The ionisation energy of films that contain aluminium: locating a target value

This example searches among 10 films that contain aluminium. The goal is an ionisation energy of 4.95 eV, within 0.06 eV. Each run calculates one candidate with PBE in GPAW. Earlier calculations give the band gap of each candidate. They are listed below.

| candidate | crystal structure | film | band gap (eV) |
|---|---|---|---|
| AlIn2Sb3(100) | I-4m2 | 4.6 Å | 1.05 |
| CaAl2GaAs(11-20) | P3m1 | 4.2 Å | 0.65 |
| SrCaAl4Si4(11-20) | – | 8 Å, Sr at the surface | 0.34 |
| AlPO4(001) | P2_1 | 4.5 Å | 5.50 |
| Al2InP3(11-20) | P3m1 | 8.0 Å | 1.46 |
| AlGa2Sb2As(11-20) | P3m1 | 6.5 Å | 0.22 |
| Al2GaAs3(100) | I-4m2 | 4.1 Å | 1.79 |
| Al2Ga3AsP4(100) | Imm2 | 3.9 Å | 2.08 |
| AlBAs2(11-20) | R3m | 9.3 Å | 0.43 |
| AlIn2AsP2(11-20) | P3m1 | 6.2 Å | 0.71 |

To choose, we look at earlier results for films that contain aluminium. There, a higher ionisation energy mostly goes with a larger band gap.

The search begins with AlPO4(001), which gives 8.23 eV. We are too high. A crystal with a smaller band gap should help. Al2InP3(11-20) has 1.46 eV and gives 5.60 eV. A straight line through the last two results puts the target at a band gap of about 0.46 eV. Of the crystals left, AlBAs2(11-20) comes nearest, with 0.43 eV. It gives 4.92 eV. This matches the target of 4.95 eV, so this crystal is the answer.